Using the unnamed code with PBE+D3(BJ), we search for the biaxial strain in the (001) plane at which the in-plane stress of AlCl3 (C2/m) comes to −1.07 GPa within 0.20 GPa. We can run calculations at -2.4, -1.2, +1.2 and +2.4 %, and at no other settings.

At +2.4 %, the starting point, the result is 2.08 GPa.

It is well established that more stretching needs more tensile stress. With the current value too high, the sensible next choice is +1.2 %, and it yields 1.09 GPa.

A straight line through the last two runs reaches the target at about −1.4 %. The nearest available setting is −1.2 %, which gives −1.19 GPa.

That is within the tolerance, so the search stops here.